The band gap as a search criterion across films with (0001) faces

The goal is a band gap of 1.508 eV, within 0.080 eV. We test 15 films with (0001) faces one by one, using LDA in VASP.

Known values of mean nearest-neighbour distance from earlier calculations:

```
candidate         crystal structure                              film  mean nearest-neighbour distance (Å)
Si3F(0001)                        –  10 Å, H-capped, F at the surface                                1.975
AlIn2Ni2(0001)                    –           10 Å, Al at the surface                                2.487
Al3InO6(0001)                     –            9 Å, In at the surface                                1.824
Si3N4(0001)                       –             7 Å, N at the surface                                1.673
CdSnO3(0001)                      –           15 Å, Cd at the surface                                2.070
TaSi(0001)                 P6_3/mmc                             9.8 Å                                2.448
Al3GaO6(0001)                     –            9 Å, Ga at the surface                                1.807
Ag(0001)                   P6_3/mmc                            16.3 Å                                2.823
Si15P2N18(0001)                   –             7 Å, P at the surface                                1.706
Ti3Pb(0001)                P6_3/mmc                             7.0 Å                                2.816
Ag3AuS2(0001)                   R32                            11.0 Å                                2.297
Mg3In3Sn2(0001)                   –           10 Å, In at the surface                                3.049
Fe3Ge(0001)                P6_3/mmc                             8.1 Å                                2.426
AlCoW(0001)                  P3_112                             4.3 Å                                2.432
Si15Sb2N18(0001)                  –            7 Å, Sb at the surface                                1.786
```

This trend holds for films with (0001) faces in earlier results: a larger mean nearest-neighbour distance mostly means a smaller band gap. It guides the next choice.

A first calculation, for Si3F(0001), gives 0.543 eV.

Since the value is too low, we try Si3N4(0001). Its mean nearest-neighbour distance of 1.673 Å is smaller. The result is 1.819 eV.

The last two results suggest, by a linear estimate, a mean nearest-neighbour distance of about 1.747 Å. Si15Sb2N18(0001) is closest among those left, at 1.786 Å. It yields 1.486 eV.

This crystal is the one sought, and the search stops.